Biaxial strain in the (010) plane needed for a chosen in-plane stress in SnPbF4 (C222_1)

Goal: find the biaxial strain in the (010) plane that gives SnPbF4 (C222_1) an in-plane stress of 1.43 GPa, to within 0.20 GPa. Each run is a PET-OMAD-S calculation in UPET. We can only run the calculations at -2, -1, +1 and +2 %.

At -1 %, the first run gives -0.93 GPa.
Because more stretching needs more tensile stress, a result that is too low calls for a move toward +2 %. That run gives 1.53 GPa.
This lies within the tolerance of the target. The search took two runs.
For exactly 1.43 GPa, interpolation gives about +1.88 %.